Screening of crystals of space group Cm that contain nitrogen for a prescribed formation energy

Target: formation energy of −0.82 eV/atom, tolerance 0.03 eV/atom. Candidates: 11 crystals of space group Cm that contain nitrogen. Method: r2SCAN+rVV10. Program: the unnamed code. Calculations are made one candidate at a time.

Table: volume per atom of each candidate, taken from earlier calculations.

<table>
<tr><th>candidate</th><th>volume per atom (Å³)</th></tr>
<tr><td>Al3B4N7</td><td>10.744</td></tr>
<tr><td>In2B4AsN5</td><td>14.444</td></tr>
<tr><td>AgCNO</td><td>13.666</td></tr>
<tr><td>Zr8C3N5</td><td>12.376</td></tr>
<tr><td>GaInSbN</td><td>20.567</td></tr>
<tr><td>AlGaIn4N6</td><td>13.754</td></tr>
<tr><td>Al2B4PN5</td><td>11.982</td></tr>
<tr><td>AlGa2BN4</td><td>9.660</td></tr>
<tr><td>MgZn2Si3N6</td><td>10.485</td></tr>
<tr><td>CuCNO</td><td>12.485</td></tr>
<tr><td>AlGa3PN3</td><td>13.028</td></tr>
</table>

The choice is guided by earlier results for crystals of space group Cm that contain nitrogen: in these, the formation energy is mostly higher where the volume per atom is larger.

For AlGa2BN4, the first crystal calculated, the formation energy comes out as −0.88 eV/atom. To raise the result, MgZn2Si3N6 is chosen, whose volume per atom is larger (10.485 Å³). Its value is −0.82 eV/atom. This crystal meets the criterion, which concludes the search.